What biaxial strain in the (0001) plane gives MgSiO3 (R3c) the density we are after

The aim here is to find the biaxial strain in the (0001) plane at which MgSiO3 (R3c) has a density of 3.73 g/cm³, give or take 0.01 g/cm³, using calculations with PBE in VASP 6.6.1. Only certain settings are open to the calculations here, namely -2.4, -1.2, 0, +1.2 and +2.4 %.

The first run, at 0 %, gives 3.86 g/cm³. So far the value is too high. Since stretching a crystal usually lowers its density, the next setting to try is +2.4 %, which gives 3.73 g/cm³. That meets the target: at +2.4 %, the result is 3.73 g/cm³, close enough to 3.73 g/cm³, after two runs.